The aim is the share of S replaced by Se at which Cu3AsS4 (P-43m) has a mean nearest-neighbour distance of 2.284 Å, within 0.006 Å. Runs with PBEsol in the unnamed plane-wave code are used to find it. Runs are available only at 0, 25, 50, 75 and 100 %.

The search starts at 100 %, which gives 2.374 Å. The starting setting lay at the limit of the range, and its value exceeded the target. All remaining candidates lay on one side of it. 75 % was tried next and gave 2.298 Å. The last step went the right way but not far enough, so the next run is at 50 %. It gives 2.284 Å. This lies within the tolerance of the target, so the search ends.